For ScGaN2 (R-3m), we search for the biaxial strain in the (0001) plane that gives a volume per atom of 10.38 Å³ within 0.01 Å³, using PBEsol in VASP 6.6.1. The data set contains runs at -0.5, 0, +0.5 and +1 % only.

The search begins at 0 %, which gives 10.30 Å³.

So far the result is too low. Because stretching a crystal usually gives it more volume, the next run uses +1 % and obtains 10.46 Å³.

A straight line through the last two runs reaches the target at about +0.50 %. The nearest available setting is +0.5 %, which gives 10.38 Å³.

This lies within the tolerance, so the search stops.